The question was which of 11 crystals that contain nitrogen had a Young's modulus of 204 GPa, within 8 GPa. We calculated the Young's modulus one candidate at a time, with PET-MAD-S 1.6 in UPET 0.3.1. Earlier work had computed the formation energy for all candidates. The values follow.

```
candidate       structure  formation energy (eV/atom)
Ga3As2N              Imm2                     -0.3219
ZrHf5C3N3              Cm                     -1.5902
WMo3N4               Fmm2                     -0.3776
Ca12As3PN4             Pm                     -1.2863
Al4Ga2In2As5N3         Pm                     -0.4108
MgGeN2                R3m                     -0.5439
YAlGa2N4               Cm                     -1.0219
SiGeSnN4               Pm                     -0.3227
YScGa2N4             R-3m                     -1.0679
AlIn4Sb3N2            R3m                      0.1407
GaIn3As2N2           Pmm2                     -0.0774
```

Earlier results for crystals that contain nitrogen showed a pattern. Those with a higher formation energy mostly had a lower Young's modulus. This guided the choice. A first calculation on AlIn4Sb3N2 gave a Young's modulus of 57 GPa. The value fell short, so we moved to a lower formation energy. MgGeN2, at -0.5439 eV/atom, gave 205 GPa. That was within the tolerance, so this crystal was the one sought. No more crystals were tried.